Goal: a mean nearest-neighbour distance of 2.540 Å, to within 0.020 Å. The candidates are 15 crystals that contain arsenic. MACE-MPA-0 calculations in MACE are run for one at a time. For every candidate, the mean atomic mass is known in advance:

| candidate | mean atomic mass (u) |
|---|---|
| Al2GaSb2As (Imm2) | 73.69 |
| Ga4AsPN2 (P3m1) | 51.60 |
| SrVNiAs2 (I-4m2) | 69.42 |
| BAs (zinc blende) | 42.87 |
| NiAs (NiAs type) | 66.81 |
| MnAg7As4 (P-42m) | 92.48 |
| AlGa2As2N (Pm) | 55.05 |
| Ga2In2SbAs2P (Pm) | 83.96 |
| AlGa4SbAs4 (Cm) | 72.73 |
| Mo2AsN (Pmm2) | 70.21 |
| Ga6As4PN (Pm) | 63.58 |
| Mg6Sb3As (R-3m) | 58.60 |
| BaPd2AsP (P4/mmm) | 91.21 |
| In2SbAs (Pmn2_1) | 106.58 |
| AlGa4InAs6 (P3m1) | 72.52 |

Among crystals that contain arsenic, a higher mean atomic mass mostly goes with a larger mean nearest-neighbour distance. Earlier results show this. We use it to pick the next candidate. The first candidate is AlGa4InAs6. Its mean nearest-neighbour distance comes out at 2.503 Å. The value is below the target. Next is Al2GaSb2As, with a higher mean atomic mass of 73.69 u. It gives 2.554 Å. The result matches 2.540 Å within the tolerance. The search among the crystals stops here.